Target: mean nearest-neighbour distance of InAs (zinc blende) equal to 2.6338 Å (tolerance 0.0005 Å). Varied: strain along [001] under uniaxial stress. Method: PBEsol, the unnamed code. Calculations are available only at -2, -1, 0, +1 and +2 %.

Starting value: 2.6360 Å at 0 %.

Value so far: too high. Physically, stretching a crystal usually moves its atoms apart. The search therefore moves to -1 %, with the result 2.6338 Å. This value meets the target within the tolerance, and the search is finished after two runs.